## Determination of the share of S replaced by Se at which WMo3S8 (Imm2) attains a given formation energy

The question to be answered is at which share of S replaced by Se the formation energy of WMo3S8 (Imm2) reaches -0.807 eV/atom, within 0.020 eV/atom. It is answered by calculations with r2SCAN+D3(BJ) in VASP. Only a limited set of settings is available for the calculations, namely 0, 12.5, 50, 75 and 100 %.

The first run, at 100 %, gives -0.719 eV/atom. The value from the first run, made at a limiting setting, is too high. The search is thus confined to one side, and 50 % is tried next, giving -0.878 eV/atom. Drawing a straight line through the two most recent results places the target at about 72 %. The calculation is carried out at 75 %, the setting closest to this, giving -0.797 eV/atom. The result agrees with the target within the tolerance, so the search is stopped after three runs.